The question here is at which biaxial strain in the (10-10) plane the density of TaNbC2 (P-6m2) reaches 10.67 g/cm³, to within 0.02 g/cm³. We answer it with PBEsol calculations in GPAW 26.7.0. The runs are restricted to 0, +0.75, +1.5 and +2.25 %. No other settings can be used.

The first run, at 0 %, gives 10.93 g/cm³. So far the result is too high, and we know that stretching a crystal usually lowers its density. That points to +0.75 % as the next setting. It gives 10.81 g/cm³. From a straight line through the last two runs, the target should lie near +1.63 %. A run at +1.5 %, the nearest setting on offer, gives 10.71 g/cm³. The result moved towards the target without reaching it, so +2.25 %, further along, is next. It yields 10.61 g/cm³. Since +1.5 % and +2.25 % are next to each other among the settings and the target of 10.67 g/cm³ lies between their results, there is nothing further to try. Neither is within the tolerance. The nearer result is 10.71 g/cm³, for +1.5 %, and a straight line between the two reaches the target at about +1.80 %.

Here is the full list of runs from this section, in the order they were run.

| strain (%) | density (g/cm³) |
|---|---|
| 0 | 10.93 |
| 0.75 | 10.81 |
| 1.5 | 10.71 |
| 2.25 | 10.61 |